The question here is which of 14 films that contain bismuth has a work function of 4.041 eV, to within 0.040 eV. We calculate the work function for one candidate at a time with PBEsol in VASP 6.6.1.

From previous calculations, the mean nearest-neighbour distance of each candidate is as follows.

| candidate | crystal structure | film | mean nearest-neighbour distance (Å) |
|---|---|---|---|
| Ba2Bi(100) | I4/mmm | 7.8 Å | 3.5342 |
| Na3Bi(110) | Fm-3m | 13.4 Å | 3.1985 |
| GaIn3Bi4(001) | I-42m | 14.7 Å | 2.9821 |
| LuBi(001) | rock salt | 12.3 Å | 3.0349 |
| Bi4Te2Se(11-20) | R-3m | 11.0 Å | 2.9539 |
| GaInBiSb(11-20) | R3m | 6.8 Å | 2.7395 |
| CuBi(10-10) | NiAs type | 3.8 Å | 2.6258 |
| SnBi(100) | I-4m2 | 15.5 Å | 3.1202 |
| PbBi(010) | P2_1/m | 17.9 Å | 3.2334 |
| InNi2AuBi(11-20) | P3m1 | 6.5 Å | 2.5854 |
| Ga2InBiSb2(11-20) | P3m1 | 6.7 Å | 2.6967 |
| LiBi(110) | P4/mmm | 11.8 Å | 3.0830 |
| FeBiI(100) | Pmn2_1 | 9.3 Å | 2.5411 |
| PdBi2(010) | C2/m | 6.4 Å | 2.7821 |

The choice is guided by earlier results for films that contain bismuth, in which candidates with a larger mean nearest-neighbour distance mostly have a smaller work function.

A first calculation, for GaIn3Bi4(001), yields a work function of 4.267 eV.

Too high, then, so we look for a larger mean nearest-neighbour distance and pick SnBi(100) (3.1202 Å). The result is 4.066 eV.

That makes this the crystal we were after, and the search is complete.